The target for GeSnO4 (Cmmm) is a volume per atom of 10.71 Å³, within 0.01 Å³. The setting to find is the biaxial strain in the (001) plane, and rigid-ion Morse calculations in LAMMPS are used for it. Only a fixed set of settings can be run here: -0.5, 0, +0.5 and +1 %.

The search begins at 0 %, with a result of 10.64 Å³. We are too low at the moment. Since stretching a crystal usually gives it more volume, +0.5 % is the sensible next step. It comes out at 10.71 Å³. That is within the tolerance, so the search stops here.